Matching a wanted formation energy among crystals that contain calcium

Our goal is a crystal with a formation energy of −0.539 eV/atom, within 0.100 eV/atom, among 14 crystals that contain calcium. With r2SCAN in VASP 6.6.1, we calculate one candidate at a time until we find one.

From earlier calculations we know the mean nearest-neighbour distance of each candidate, and these values are collected in the table that follows.

| candidate | structure | mean nearest-neighbour distance (Å) |
|---|---|---|
| CaCuAs | I4_1md | 2.63 |
| BaCaHf2O6 | I-42m | 2.18 |
| Ca3HfTi2O9 | P-3m1 | 2.07 |
| CaTiN2 | P3m1 | 2.15 |
| Ca3H2I4 | I4/mmm | 2.65 |
| CaY2Se4 | spinel | 2.83 |
| Ba2SrCaZr4O12 | I4/mmm | 2.25 |
| NaCaYCu2S4 | P-42m | 2.54 |
| BaCaZrHfO6 | F-43m | 2.23 |
| Ba3Ca | P6_3/mmc | 4.33 |
| CaBAs | C2/m | 2.26 |
| BaCaZrTiO6 | F-43m | 2.15 |
| CaCuBi | P6_3/mmc | 2.87 |
| CaSn2Pb | P4/mmm | 3.40 |

Among crystals that contain calcium, earlier results show that the formation energy is mostly higher when the mean nearest-neighbour distance is larger, which gives us a sensible order in which to test the candidates. The calculation for Ba2SrCaZr4O12, our first candidate, yields −3.589 eV/atom. Since we are below the target, the next candidate should have a larger mean nearest-neighbour distance. We choose CaSn2Pb, whose mean nearest-neighbour distance is 3.40 Å, and get −0.365 eV/atom. Because the value is above the target, we look for a smaller mean nearest-neighbour distance and take CaCuBi (2.87 Å). Its result is −0.579 eV/atom. That makes this crystal the one sought, and no further candidates need to be checked.